**Tuning the volume per atom of Ni2AsP (Amm2) by biaxial strain in the (001) plane**

Question: at which biaxial strain in the (001) plane does the volume per atom of Ni2AsP (Amm2) reach 13.095 Å³, within 0.010 Å³? The answer is obtained from PET-MAD-S 1.6 calculations in UPET. Calculations are available only at -1.5, -1, -0.5 and 0 %.

Run 1: −1.5 %, result 12.975 Å³.

The result is too low. The next setting, −0.5 %, was taken on the side indicated by the fact that stretching a crystal usually gives it more volume. It gave 13.102 Å³.

This is within the tolerance of the target, and the search ends.

An interpolated estimate of the setting for exactly 13.095 Å³ is −0.555 %.